Finding the share of Te replaced by Se at which Bi2Te2S (R-3m) reaches a target mean nearest-neighbour distance

This section seeks the share of Te replaced by Se that brings the mean nearest-neighbour distance of Bi2Te2S (R-3m) to 2.900 Å, within 0.006 Å. The calculations are done with r2SCAN+D3(BJ) in VASP. Within this work, runs are possible at 0, 25, 50, 75 and 100 % and at no other settings.

The first run, at 25 %, gives 2.959 Å. One run does not reveal in which direction a lower value lies, so a second run is made at 50 %. The result is 2.902 Å. This is within the tolerance, so the search ends here.